In this exercise, the minimum direct gap of 8 crystals of space group Pmm2 is calculated candidate by candidate with optB88-vdW in CP2K 2026.2, until one is found at 2.982 eV within 0.050 eV. The structures on which these results rest had been relaxed with PBE+D3(BJ) beforehand.

We have at our disposal the mean atomic mass of each candidate, listed in the table below.

```
candidate,mean atomic mass (u)
W3MoS8,75.3
W3MoSe4S4,91.0
HfTiGe2O8,41.6
AlB3N4,14.4
W3MoTe4Se4,122.8
W2TeSe3,122.0
W3MoSe8,106.6
WMo3S8,60.7
```

Earlier results for crystals of space group Pmm2 show that those with a higher mean atomic mass mostly have a smaller minimum direct gap. This guides the choice of the next candidate. The first candidate is HfTiGe2O8. Its minimum direct gap comes out as 2.027 eV. The value lies below the target, which points to a crystal with a lower mean atomic mass. For AlB3N4, with 14.4 u, the result is 2.977 eV. This meets the requirement, and the search is complete after two runs.